Setting the density of Pt4GeTe5 (R-3m) by adjusting the biaxial strain in the (11-20) plane

At which biaxial strain in the (11-20) plane does the density of Pt4GeTe5 (R-3m) reach 11.050 g/cm³, within 0.030 g/cm³? Calculations with PET-OMat-S in UPET answer this. Runs are possible at -2.4, -1.2, 0, +1.2 and +2.4 % and at no other setting.

We start at 0 %. The result is 10.985 g/cm³. The value so far is too low. Since stretching a crystal usually lowers its density, the next setting to try is −2.4 %, which gives 11.245 g/cm³. Since the target falls between the values found at −2.4 % and 0 %, we try −1.2 %, which lies between them, and obtain 11.111 g/cm³. Between the neighbouring settings −1.2 % and 0 % the result passes the target of 11.050 g/cm³, but neither of them lands within the tolerance. Of the two, −1.2 % comes closest, giving 11.111 g/cm³. Drawing a straight line between the two results, the target would be reached at about −0.6 %.